The goal is a lattice parameter a of 7.00 Å, with a tolerance of 0.08 Å, among 8 crystals of space group P31m that contain phosphorus. We work through them one by one with PET-OMat-S calculations in UPET 0.3.1. The table gives the mean atomic mass for each candidate, which we have already.

| candidate | mean atomic mass (u) |
|---|---|
| B6AsP2N3 | 20 |
| AlGa5P6 | 47 |
| Al2GaIn3As3P3 | 65 |
| Al3In3Sb2AsP3 | 70 |
| Al3B3SbP2N3 | 28 |
| Ga6As3PN2 | 59 |
| Al6P5N | 28 |
| B6As2PN3 | 24 |

So for crystals of space group P31m that contain phosphorus, the earlier results suggest a rule: when the mean atomic mass is higher, the lattice parameter a is mostly larger too. We use that to pick candidates.

The first candidate is Al3In3Sb2AsP3, which gives 7.29 Å. We're over the target, so the next candidate should have a lower mean atomic mass. Ga6As3PN2 has 59 u, and it comes out at 6.47 Å. If we draw a straight line through the last two points, the target sits at a mean atomic mass near 66 u. The closest remaining candidate is Al2GaIn3As3P3, at 65 u, which gives 7.13 Å. We've now done three runs, and it's worth stepping back. The pattern in the results, together with the search rule, points to a mean atomic mass between 59 u and 65 u. When we check the candidates we haven't run yet, none of them has a value there. So we stop here without a match, and the closest result remains 7.13 Å for Al2GaIn3As3P3.